Target: a density of 4.650 g/cm³, within 0.200 g/cm³, among 9 crystals that contain molybdenum. Each candidate is calculated separately with PBE in VASP 6.6.1. For reference, the mean atomic mass of each candidate, known beforehand:

<table>
<tr><th>candidate</th><th>mean atomic mass (u)</th></tr>
<tr><td>KMoC (P4/nmm)</td><td>49.02</td></tr>
<tr><td>MoSi7 (C222)</td><td>36.57</td></tr>
<tr><td>Cu5Mo (P4/nmm)</td><td>68.95</td></tr>
<tr><td>PtMo2Te2 (P-3m1)</td><td>128.44</td></tr>
<tr><td>CuMo7 (Cmmm)</td><td>91.90</td></tr>
<tr><td>Nb2MoTe6 (R-3)</td><td>116.37</td></tr>
<tr><td>CsMoPb4 (P-3m1)</td><td>176.28</td></tr>
<tr><td>NdMo (Cmmm)</td><td>120.09</td></tr>
<tr><td>Ti3MoSi8 (P4/mmm)</td><td>38.69</td></tr>
</table>

Guide for the choice: in earlier results for crystals that contain molybdenum, those with a higher mean atomic mass mostly also have a higher density.

I started with Nb2MoTe6, which gives a density of 6.541 g/cm³.

That's too high, so next is a crystal with a lower mean atomic mass: CuMo7, at 91.90 u. It gives 9.909 g/cm³.

With CuMo7, the result moved off target despite its mean atomic mass. The search goes on. Since the result is too high, the next candidate has a lower mean atomic mass. This is MoSi7, at 36.57 u, and it gives 3.914 g/cm³.

A linear estimate from the two most recent results suggests a mean atomic mass of approximately 43.36 u. The nearest remaining candidate is Ti3MoSi8, with 38.69 u, which yields 4.553 g/cm³.

That is the one. Finished after four runs.